This section determines the biaxial strain in the (0001) plane at which the minimum direct gap of GaBSbAs (R3m) equals 0.39 eV to within 0.02 eV, using PBEsol+SOC calculations in GPAW. All values refer to crystal structures that had been relaxed with r2SCAN in an earlier step. Runs can be performed at 0, +0.8, +1.6 and +2.4 % and at no other settings.

Starting at 0 %, the calculation returns 0.64 eV. The search began at an extreme of the available settings. The value obtained there was too high, which leaves only settings on one side. Of these, +0.8 % is taken next and gives 0.55 eV. From a linear estimate based on the last two runs, the target lies at about +2.22 %. The next run is therefore made at +2.4 %, the nearest available setting, and gives 0.36 eV. With the target between the values obtained at +0.8 % and +2.4 %, the next calculation is made at +1.6 %, yielding 0.45 eV. Neither +1.6 % nor +2.4 % gives a result within the tolerance, although they are neighbouring settings and the target, 0.39 eV, lies between their results. The closest result is 0.36 eV, for +2.4 %. A linear estimate places the target at about +2.13 %.